### Finding the share of Ge replaced by Si that gives GeSnO4 (Cmmm) the wanted volume per atom

For GeSnO4 (Cmmm), which share of Ge replaced by Si gives a volume per atom of 10.60 Å³ within 0.04 Å³? Calculations with r2SCAN+rVV10 in the unnamed code answer this. We can run at 0, 25, 50, 75 and 100 % and at no other setting.

Start at 50 %. Result: 10.19 Å³. Too low. The direction is not yet known. A probe at 0 % gives 10.60 Å³. The result is close enough to 10.60 Å³. The search ends here, after two runs.